This section asks which biaxial strain in the (0001) plane gives TaNbC2 (P-6m2) a density of 10.78 g/cm³, within 0.03 g/cm³. Each run is a PBE calculation in VASP. The calculations are limited to a fixed set of settings, namely -1.5, -0.75, 0, +0.75 and +1.5 %.

Our first run is at 0 % and gives 10.63 g/cm³. So far the value is too low. Since stretching a crystal usually lowers its density, the next run moves to the side that this points to, with −1.5 %, and gives 10.90 g/cm³. A straight line through the last two runs reaches the target at about −0.83 %. The nearest available setting is −0.75 %, which gives 10.77 g/cm³. This meets the tolerance, and the search ends here, having taken three runs in total.